The question is at which pressure the density of Al3NiPt (P3m1) reaches 8.08 g/cm³, within 0.03 g/cm³. I answered it with calculations using LDA in SIESTA. Settings other than 0, 4, 8, 12 and 16 GPa could not be run, so only those values are covered.

First try: 16 GPa, which gives 8.38 g/cm³. Here the physics helps: pressure raises the density. With the current value too high, the search moves to 12 GPa, giving 8.23 g/cm³. Linearly, the last two runs point to about 8.0 GPa. I used 8 GPa, the nearest setting, and got 8.07 g/cm³. With that, the target is met within tolerance and no further runs are needed.